The aim here is to find the share of Te replaced by Se that gives Cd4HgTe5 (Imm2) a lattice parameter b of 22.024 Å within 0.070 Å. All calculations were done with PET-OMat-S+D3(BJ) in UPET. Only 0, 40, 60, 80 and 100 % can be used as settings.

Starting at 0 %, I obtain 23.092 Å. First run: an extreme setting, and the value is too high. There is nothing further out in that direction, so the search moves the other way. 40 % gives 22.545 Å. A linear estimate from the last two points gives about 78 %, so I chose the nearest available setting, 80 %. This yields 21.981 Å. That is close enough to the target of 22.024 Å, and no further runs were needed.